**Finding the strain along [100] under uniaxial stress that sets the volume per atom of Ge5Pb (C2/m)**

Target: a volume per atom of 25.72 Å³ ± 0.03 Å³ for Ge5Pb (C2/m). Setting varied: strain along [100] under uniaxial stress. Method: PET-MAD-S 1.6 in UPET 0.3.1. Runs are available only at -1.5, 0, +1.5 and +3 %.

A first calculation at 0 % yields 25.90 Å³. The last result is too high. Given that stretching a crystal usually gives it more volume, the search continues with −1.5 %. The result there is 25.73 Å³. The search is complete after two runs, since this value is within the tolerance.